We sought the shear strain between [001] and [100] at which the mean nearest-neighbour distance of HfTiO4 (Pmmm) reaches 1.993 Å within 0.001 Å, using r2SCAN calculations in VASP. Calculations are available only at the following settings: 0, +2.25, +4.5 and +6.75 %.

At 0 %, the calculation gives 2.001 Å. A value above the target at the limiting setting restricted the search to the settings on the opposite side. Accordingly, +2.25 % was chosen for the second run, and it gave 1.996 Å. A linear estimate from the last two results places the target near +3.6 %. At the closest available setting, +4.5 %, we obtain 1.992 Å. With the target of 1.993 Å reproduced within the tolerance, the search is complete.